SiGeSn2 (P3m1): finding the right pressure for a target maximum zone-centre phonon frequency without LO shift

Here's the question. At what pressure does the maximum zone-centre phonon frequency without LO shift of SiGeSn2 (P3m1) reach 340.7 cm⁻¹, within 1.0 cm⁻¹? We answer it with PET-OMat-S calculations in UPET. We can't pick any setting we like. We can run at 0, 1.5, 3 and 4.5 GPa, and only there.

We start at 0 GPa. That gives 321.0 cm⁻¹.

The first run used the extreme setting. Its value came out too low. That leaves one direction. We try 3 GPa and get 341.1 cm⁻¹. That is inside the tolerance. We end the search after two runs.